For Zn3CdO4 (Amm2), the task is to find the share of Zn replaced by Mg at which the lattice parameter c comes to 8.3311 Å, give or take 0.0010 Å. The runs were done with MACE-MPA-0+D3(BJ) in MACE. Keep in mind that we can only run the calculations at 0, 33.3, 66.7 and 100 %, so the answer has to be one of those settings.

The first run, at 66.7 %, gives 8.2349 Å. That lies below the target, and from one run there is no way to know the right direction. So I checked 100 %, and it gives 8.2289 Å. This took the result further from the target. The next run is therefore on the other side, at 33.3 %, giving 8.3316 Å. This result is within the tolerance, which ends the search.